Screening crystals that contain magnesium for a target minimum direct gap

We search 13 crystals that contain magnesium for one with a minimum direct gap of 3.00 eV (to within 0.10 eV), calculating candidates one by one with LDA in CP2K.

We start from the volume per atom of the candidates, as found in earlier calculations.

| candidate | structure | volume per atom (Å³) |
|---|---|---|
| MgSiF6 | P4/mmm | 12.89 |
| Mg6As3P | R-3m | 22.74 |
| MgGeN2 | I-42d | 11.46 |
| MgP2O6 | C2/m | 10.84 |
| MgPbTeSe | R3m | 26.36 |
| MgCdSeS | P3m1 | 25.11 |
| MgCdTe2 | P-4m2 | 33.34 |
| Mg2NCl | R-3m | 13.70 |
| Mg4TeSe3 | P3m1 | 27.60 |
| MgZn3Te2Se2 | P3m1 | 25.65 |
| MgZnO2 | Pmmn | 9.39 |
| MgSnO3 | R-3 | 11.05 |
| MgZnI2Br2 | Pmm2 | 31.78 |

Among crystals that contain magnesium, a larger volume per atom has mostly gone with a smaller minimum direct gap in earlier results. We use this to pick candidates.

Our first calculation, for Mg2NCl, yields 2.18 eV.

The value is too low, and MgP2O6, having a smaller volume per atom of 10.84 Å³, is therefore examined. It gives 5.30 eV.

The last two results point, on a straight line, to a volume per atom of about 12.95 Å³. The nearest remaining crystal is MgSiF6, with 12.89 Å³, giving 2.00 eV.

Fitting a straight line to the last two results gives a volume per atom near 12.27 Å³. Running MgGeN2, at 11.46 Å³, yields 2.99 eV.

This is the crystal we were after, which completes the search.